At which biaxial strain in the (0001) plane does the volume per atom of Pt2SnSb2Te6 (R3m) come to 27.49 Å³, within 0.03 Å³? This is determined below with rev-vdW-DF2 in VASP 6.6.1. The settings considered here are restricted to -3, -2, -1 and 0 %.

A first calculation at 0 % gives 27.64 Å³. It is known that stretching a crystal usually gives it more volume. With the current value too high, the calculation was therefore repeated at -2 %, which yielded 27.32 Å³.

From a straight line through the two most recent results, the target is expected at about -0.9 %. The run is made at -1 %, the nearest available setting, and gives 27.49 Å³. The target is thus reached within the tolerance, and the search was completed after three runs.